## The maximum zone-centre phonon frequency without LO shift of crystals of two elements and the search for a target value

We search 11 crystals of two elements for a maximum zone-centre phonon frequency without LO shift of 290.5 cm⁻¹, within 20.0 cm⁻¹, and calculate the maximum zone-centre phonon frequency without LO shift for one candidate at a time with SevenNet-0+D3(BJ) in SevenNet. The following table shows the volume per atom of the candidates, which earlier calculations provide.

\begin{tabular}{lrr}
\hline
candidate & structure & volume per atom (Å³) \\
\hline
GaSe & C2/m & 24.575 \\
TiO2 & I4\_1/amd & 11.515 \\
AgI & P4/nmm & 29.596 \\
CaF2 & fluorite & 13.671 \\
InSe & P-6m2 & 29.729 \\
Rh2O3 & R-3c & 10.833 \\
Zr3N4 & I-43d & 16.212 \\
Sn3N4 & P6\_3/m & 17.033 \\
P2Se3 & P2\_1/c & 24.158 \\
SnSe2 & CdI2 type & 24.891 \\
Cu2O & Pn-3m & 12.632 \\
\hline
\end{tabular}

Earlier results for crystals of two elements show that those with a larger volume per atom mostly have a lower maximum zone-centre phonon frequency without LO shift. I use this to guide the choice.

1. We start with P2Se3, whose maximum zone-centre phonon frequency without LO shift comes out at 343.8 cm⁻¹.
2. With the result above the target, we turn to a larger volume per atom. The candidate SnSe2 has a volume per atom of 24.891 Å³ and gives 196.4 cm⁻¹.
3. Since the last value is too low, the next candidate is GaSe, with a smaller volume per atom of 24.575 Å³. We obtain 287.5 cm⁻¹.

This matches 290.5 cm⁻¹ within the tolerance, so the search ends here after three runs.